At which pressure does the minimum direct gap of Ta3VO10 (Pm) come to 2.214 eV, within 0.010 eV? This was determined from optB88-vdW+U calculations performed in VASP. Prior to these calculations, all structures were relaxed with r2SCAN. Runs are available at 0, 5, 10, 15 and 20 GPa and at no other settings.

At 5 GPa, the initial run gave a value of 2.068 eV.

With the value too low and only one run available, the direction was uncertain, so a second calculation was carried out at 0 GPa. It gave 2.030 eV.

A straight line through the last two points reaches the target at about 24.2 GPa. The nearest available setting is 20 GPa, which gave 2.283 eV.

A linear estimate based on the last two runs places the target near 14.5 GPa. We therefore calculated at 15 GPa, the closest available setting, and obtained 2.218 eV.

With this value inside the tolerance, the search was concluded.